The question addressed here is what share of Si replaced by Ge gives Ti3NiSi4 (Pm) a lattice parameter a of 4.9381 Å, to within 0.0040 Å. Each step is a calculation with LDA, carried out in CP2K 2026.2. The available settings are limited to 0, 6.25, 12.5 and 25 %.

Starting at 25 %, the value obtained is 4.9779 Å.

The first run used a setting at one end of the available range, and its value was too high. Only settings on one side therefore remain, and the next is 12.5 %, which gives 4.9373 Å. The result falls within the tolerance, which completes the search.